Problem: find the biaxial strain in the (0001) plane for which the calculated band gap of Mg3Sb2 (P-3m1) lies within 0.004 eV of 0.557 eV. Method: r2SCAN, in VASP. Only the following settings are available for runs: -2.25, -1.5, -0.75 and 0 %.

The run at -0.75 % comes first and gives 0.588 eV.

The first value lies above the target. To learn which way to move, we add a run at -1.5 %, giving 0.613 eV.

The linear estimate from the last two runs is about +0.18 %. The nearest setting we can use is 0 %, and it yields 0.556 eV.

The value falls within the tolerance, so no further runs are needed. In all, the search took three runs.